At which pressure does GeSnO4 (Cmmm) have a maximum zone-centre phonon frequency without LO shift of 773 cm⁻¹, within 2 cm⁻¹? To find out, we run PBE calculations in VASP 6.6.1 at several settings. Here the available settings are 0, 2.5, 5 and 7.5 GPa, and results exist for no others.

We begin at 0 GPa and obtain 756 cm⁻¹. We started at one end of the available settings, and the value there is too low. Only the settings on the opposite side can help, so the next run uses 2.5 GPa and yields 773 cm⁻¹. Since this lies within the tolerance of the target value, we stop here, having made two runs in total.